The aim is to identify, among 8 crystals of space group I4/mmm that contain silicon, a crystal whose bulk modulus is 124.0 GPa within 5.0 GPa. Calculations with PET-MAD-S 1.6 in UPET 0.3.1 are performed on one candidate at a time. The table below lists the mean nearest-neighbour distance of every candidate, taken from earlier calculations.

```
candidate  mean nearest-neighbour distance (Å)
YNi2Si2                                   2.44
YPd2Si2                                   2.53
LaYSi                                     3.08
MoSi2                                     2.57
YFe2Si2                                   2.41
WSi2                                      2.60
Ti4AlSi3                                  2.74
NaLi2Si                                   2.81
```

For crystals of space group I4/mmm that contain silicon, the bulk modulus has been found in most cases to decrease as the mean nearest-neighbour distance increases, which informs the selection of the next candidate.

The first calculation concerns YFe2Si2 and yields a bulk modulus of 133.0 GPa. Because this value is above the target, the next calculation concerns YNi2Si2, whose mean nearest-neighbour distance is larger, at 2.44 Å. It returns 133.3 GPa. The result for YNi2Si2 moved away from the target, contrary to the rule of thumb, which shows that the mean nearest-neighbour distance does not determine the outcome alone. The search continues nonetheless. As the result is too high, YPd2Si2 is chosen next, its mean nearest-neighbour distance of 2.53 Å being larger. It produces 128.9 GPa. This crystal thus satisfies the condition of the search, which ends here.